The question is which of 11 crystals of the WC type has a maximum zone-centre phonon frequency without LO shift of 204.07 cm⁻¹, within 6.00 cm⁻¹. I answer it by calculating the candidates one after another with PBEsol in the unnamed plane-wave code.

Here are the known values of the volume per atom for the candidates, taken from earlier calculations.

```
candidate,volume per atom (Å³)
CuRu,12.630
IrRu,13.691
AgPd,15.508
RuW,14.533
AgSb,22.087
CuAg,14.218
MgRu,14.955
AlRu,13.719
CoCu,10.897
CoPt,13.091
ZrTe,23.296
```

Among crystals of the WC type, earlier results show that a larger volume per atom mostly goes with a lower maximum zone-centre phonon frequency without LO shift. I let this guide which candidate to try. The first candidate is IrRu, with a maximum zone-centre phonon frequency without LO shift of 228.51 cm⁻¹. Since the result is too high, I moved to MgRu, whose volume per atom is larger at 14.955 Å³. The result is 327.59 cm⁻¹. Against the rule of thumb, MgRu took the result further from the target. The volume per atom is clearly not the only factor, and the search goes on. Since the result is too high, I moved to AgSb, whose volume per atom is larger at 22.087 Å³. The result is 129.06 cm⁻¹. The value is below the target. I therefore chose AgPd, with its smaller volume per atom of 15.508 Å³, and got 205.75 cm⁻¹. This crystal meets the target of 204.07 cm⁻¹, and I stopped the search here.